Using the pressure to reach a target volume per atom for GeSnS2 (Pmn2_1)

In this example, the question is at which pressure the volume per atom of GeSnS2 (Pmn2_1) reaches 22.74 Å³, within 0.20 Å³. To answer it, we run calculations with rVV10 in VASP 6.6.1. In this tutorial, the only settings we can run are 0, 2, 4 and 8 GPa.

Our first try is at 8 GPa, and it gives 20.49 Å³. So far the value is too low. Since pressure lowers the volume per atom, the next setting should lie on the side this points to, so we try 2 GPa. It gives 22.75 Å³.

This result is close enough to the target of 22.74 Å³, and the search stops here after two runs. To hit 22.74 Å³ exactly, interpolation between the runs points to a setting of about 2.03 GPa.